**Finding the share of K replaced by Na at which CsK3 (P4/mmm) attains a chosen mean nearest-neighbour distance**

This section concerns the share of K replaced by Na needed for the mean nearest-neighbour distance of CsK3 (P4/mmm) to reach 4.4805 Å, within a tolerance of 0.0500 Å. I ran PBE+D3(BJ) calculations in CP2K at successive settings. Calculations can be carried out only at the following settings: 0, 33.3, 66.7 and 100 %.

I began at 33.3 % and obtained 4.3146 Å. With the result below the target and no direction yet known, I tried 66.7 % next, which gave 4.1453 Å. From a linear estimate through the last two points, the target should lie at roughly 1 %. I chose 0 % as the nearest available setting, which gave 4.5824 Å. No available setting reached the target. The neighbouring settings 0 % and 33.3 % gave results on either side of 4.4805 Å, but neither fell within the tolerance. The closer of the two was 0 %, with 4.5824 Å, and a linear interpolation between them places the target at about 13 %.